This search uses PBE+D3(BJ) in VASP 6.6.1 to find the pressure at which ZrNCl (R-3m) reaches a mean nearest-neighbour distance of 2.311 Å within 0.001 Å. Only a fixed set of settings is available for the runs, namely 0, 1.5, 3 and 4.5 GPa.

Our first calculation is at 0 GPa. The result is 2.335 Å. The result so far is too high. Since pressure usually brings the atoms closer together, the next setting should lie on the side that corrects this, so we ran 3 GPa, which gave 2.319 Å.

The last two runs define a straight line, and it meets the target at about 4.5 GPa. Since 4.5 GPa is the nearest setting we can use, we run there and find 2.311 Å. This result meets the target within the tolerance, so we stopped the search at this point.

All runs mentioned so far appear below, listed in the order they were made.

| pressure (GPa) | mean nearest-neighbour distance (Å) |
|---|---|
| 0 | 2.335 |
| 3 | 2.319 |
| 4.5 | 2.311 |